Finding the biaxial strain in the (100) plane at which MgZn4O5 (I-4m2) reaches a target density

For MgZn4O5 (I-4m2), the biaxial strain in the (100) plane is sought at which the density comes to 5.39 g/cm³, with a tolerance of 0.01 g/cm³. Each run is a rigid-ion Morse calculation in LAMMPS 22 Jul 2025. Calculations are available only at -4.5, -3, -1.5 and 0 %.

The search starts at 0 %, where the result is 5.17 g/cm³. It is known that stretching a crystal usually lowers its density. Given a result that is too low, the search continued with -1.5 %, which gave 5.25 g/cm³. A straight line through the previous two results crosses the target at about -4.1 %. Taking the nearest available setting, -4.5 %, yields 5.39 g/cm³. This lies within the tolerance, and the search ends after three runs.

The table below lists all runs described above in the order in which they were carried out.

| strain (%) | density (g/cm³) |
|---|---|
| 0 | 5.17 |
| -1.5 | 5.25 |
| -4.5 | 5.39 |